## Tuning the maximum atomic spin moment of VInSnC (P3m1) through the pressure

At which pressure does the maximum atomic spin moment of VInSnC (P3m1) reach 0.44 μB, within 0.01 μB? Calculations with PBEsol in GPAW should answer this. The structures come from an earlier relaxation with PBE. Calculations can be done at 0, 0.5, 1 and 1.5 GPa and at no other setting.

At 0 GPa, the result is 0.53 μB. Too high on the first run, at the edge of the range. Only one direction is left to search. With 1 GPa, the result is 0.37 μB. A straight line through the last two runs reaches the target at about 0.56 GPa. The nearest available setting is 0.5 GPa, which gives 0.44 μB. So the setting is 0.5 GPa, giving 0.44 μB against a target of 0.44 μB. In total the search took three runs.

Here are the runs from this text, listed in order.

```
pressure (GPa)  max. spin moment of an atom (μB)
0                                           0.53
1                                           0.37
0.5                                         0.44
```